The aim here is to find at which strain along [0001] under uniaxial stress the mean nearest-neighbour distance of Y2InN3 (P-3m1) comes to 2.3765 Å, within 0.0009 Å. I answer this with LDA calculations in Quantum ESPRESSO 7.5. Calculations can be carried out only at the following settings: -2, -1, 0, +1 and +2 %.

The initial calculation at +2 % resulted in 2.3783 Å.

Given that stretching a crystal usually moves its atoms apart, and that the value so far was too high, the appropriate next setting was +1 %. At this setting I found 2.3737 Å. For the adjacent settings +1 % and +2 %, the results enclose 2.3765 Å but remain outside the tolerance. I found the closest agreement for +2 %, with 2.3783 Å. Linear interpolation between +1 % and +2 % suggests that the target corresponds to about +1.6 %.